For LiNbO3 (R-3), the band gap should reach 3.17 eV, give or take 0.03 eV. The setting varied is the thickness of a film with (10-11) faces, and each run uses PBE in VASP. Runs are available only at the following settings: 4.3, 8.7, 13 and 17.3 Å.

Starting at 13 Å, the calculation gives 3.68 eV. Too high so far. To find out which way to move, a second run is done at 4.3 Å, with a result of 3.18 eV. That falls within the tolerance, which completes the search in two runs.